Screening crystals of space group P4/mmm by density

We search 10 crystals of space group P4/mmm for a density of 5.40 g/cm³, within 0.30 g/cm³, using PET-OMat-S calculations in UPET 0.3.1, one candidate after another. Below, the known mean atomic mass of each candidate is listed:

\begin{tabular}{lr}
\hline
candidate & mean atomic mass (u) \\
\hline
Ta2NbMo3 & 123.78 \\
Ru3WSi2 & 90.54 \\
TeSe & 103.29 \\
TiAl2Ni & 40.13 \\
Sr2NbSbO6 & 48.59 \\
K2ZrWO6 & 44.93 \\
VCu3 & 60.40 \\
K2NbVO6 & 31.80 \\
CrFe3 & 54.88 \\
SrLi2PbH6 & 31.47 \\
\hline
\end{tabular}

Earlier results for crystals of space group P4/mmm show that those with a higher mean atomic mass mostly have a higher density, and this guides the choice. We start with TiAl2Ni. Its density comes out as 4.75 g/cm³. That is too low, so the next candidate should have a higher mean atomic mass: Sr2NbSbO6, with 48.59 u. It gives 5.50 g/cm³. At 5.50 g/cm³, Sr2NbSbO6 meets the target, and the search ends after two runs.